I ask at which biaxial strain in the (0001) plane the density of Si3SnO8 (P3) reaches 2.48 g/cm³, within 0.01 g/cm³, and answer this with PET-OMAD-S calculations in UPET. I could only run calculations at -3, -1.5, 0, +1.5 and +3 %, so the answer is restricted to these settings.

I begin at 0 %, where I find 2.61 g/cm³.

At this point my result was too high. It is known that stretching a crystal usually lowers its density, so the next setting I chose was +3 %, and it yielded 2.48 g/cm³.

This matches the target of 2.48 g/cm³ within the tolerance, so I stopped the search after two runs.